Which of 14 crystals that contain lead has a mean nearest-neighbour distance of 2.8147 Å, within 0.0500 Å? We compute the mean nearest-neighbour distance one candidate at a time with PBE+D3(BJ) in CP2K.

Known values of the mean atomic mass for the candidates:

```
candidate,structure,mean atomic mass (u)
CaPb3,Cu3Au type,165.4
Ca3PbO,Pm-3m,68.7
PbBrF,P4/nmm,102.0
La5Pb3,P6_3/mcm,164.5
SrGe2PbO6,P4/mmm,53.6
CaSn2PbO6,Pmm2,58.1
LiPb,Fdd2,107.1
SrSnPb2,P4/mmm,155.2
Cs2Pb2BrCl5,I4/mmm,93.7
SnPbTeO2,I4mm,97.1
CdPbS2,R3m,95.9
Sn9Pb,C2,127.6
AuPb4,Ccce,205.2
ZnPb3S4,R-3m,101.9
```

The choice is guided by earlier results for crystals that contain lead: where the mean atomic mass is higher, the mean nearest-neighbour distance is mostly larger.

For AuPb4, the first candidate, the result is 2.9708 Å. Above the target, hence CaPb3 next, whose mean atomic mass of 165.4 u is lower. Result: 3.4540 Å. Contrary to the rule of thumb, CaPb3 moved the result away from the target. The mean atomic mass alone does not decide, and the search continues. Since the value is too high, we pick ZnPb3S4 with its lower mean atomic mass (101.9 u) and obtain 2.8202 Å. That matches 2.8147 Å within tolerance, and this crystal is the one looked for, found after three runs.